Here the search runs over 14 crystals of four elements: the aim is an effective hole mass of 2.995 mₑ, within 0.100 mₑ, and each candidate is calculated on its own with PBE+D3(BJ) in CP2K 2026.2. The structures used here come from an earlier relaxation with PBEsol, a different method from the one used for the values. For each candidate, the minimum direct gap has already been calculated. Those values are as follows.

```
candidate,minimum direct gap (eV)
Li2GePbS4 (I-4),1.66
Zn2CdTeSe2 (P3m1),0.59
Al2GaInO6 (Cm),3.01
Al2GaB3N6 (Cm),4.20
AlGa4AsP4 (Imm2),1.50
K2Ge2I3Br3 (Cm),0.64
AlGaInP3 (Imm2),1.50
Si6GeSnO16 (C2),3.99
ZnCd3HgTe5 (Cm),0.48
Li2Mg2PN (R3m),0.50
AlIn5As2P4 (Cm),0.52
CsKH2F4 (I422),6.60
Cs2Ge2I3Br3 (Cm),0.51
SiGeSn2O8 (P2/m),1.46
```

Previous results for crystals of four elements suggest a useful rule: where the minimum direct gap is larger, the effective hole mass is mostly larger too. The search makes use of this.

1. For SiGeSn2O8, the first crystal calculated, the effective hole mass is 1.488 mₑ.
2. That is too low, so the next candidate should have a larger minimum direct gap: Si6GeSnO16, with 3.99 eV. It gives 2.948 mₑ.

This crystal is the one the search set out to find.